Finding the biaxial strain in its plane at which ZrPI (single layer) reaches the wanted mean nearest-neighbour distance

The task was to find, by calculation with r2SCAN in the unnamed plane-wave code, the biaxial strain in its plane at which ZrPI (single layer) has a mean nearest-neighbour distance of 2.725 Å within 0.001 Å. I should say that runs are possible at 0, +1, +2 and +3 % and at nothing in between.

At 0 %, the first calculation gave 2.716 Å. Up to now the value is too low. It is known that stretching a crystal usually moves its atoms apart. Following that, the search moves on to +2 %, where the result is 2.733 Å. A straight line through the last two runs reaches the target at about +1.1 %. The nearest setting available is +1 %, which gave 2.725 Å. That meets the target within the tolerance, so there was no need to go further. In all, the search used three runs.